The aim is to find, among 14 crystals that contain scandium, a crystal whose effective electron mass is 0.28 mₑ within 0.01 mₑ. We use PBE in CP2K 2026.2 and calculate one candidate at a time. The table below lists the minimum direct gap of each candidate, taken from earlier calculations.

| candidate | minimum direct gap (eV) |
|---|---|
| Y2Sc2InN5 (I4/mmm) | 0.318 |
| Sc2Al3GaN6 (Cm) | 1.455 |
| Sc2AlInN4 (I4/mmm) | 0.929 |
| Sc2ZnO4 (spinel) | 2.962 |
| ScGaN2 (Cm) | 2.762 |
| YSc2AlN4 (P2/m) | 0.300 |
| Y2ScGaN4 (R-3m) | 1.448 |
| ScBiO3 (I4/mcm) | 1.085 |
| ScNbPb2O6 (P4/mmm) | 1.300 |
| ScNbPb2O6 (Amm2) | 2.729 |
| Sc2Ga3InN6 (P3m1) | 0.901 |
| Sc3GaIn2N6 (Cm) | 1.646 |
| Sc2Al2InN5 (R-3m) | 1.726 |
| Sc2GeTe2S2 (I-4m2) | 0.594 |

Earlier results for crystals that contain scandium show that those with a larger minimum direct gap mostly have a larger effective electron mass. This guides the choice of candidates.

1. For Sc2Al3GaN6, the first candidate, the effective electron mass is 0.33 mₑ.
2. Since the value is too high, we move to ScBiO3, which has a smaller minimum direct gap (1.085 eV). The result is 0.28 mₑ.

The search ends here, since this crystal is the one sought.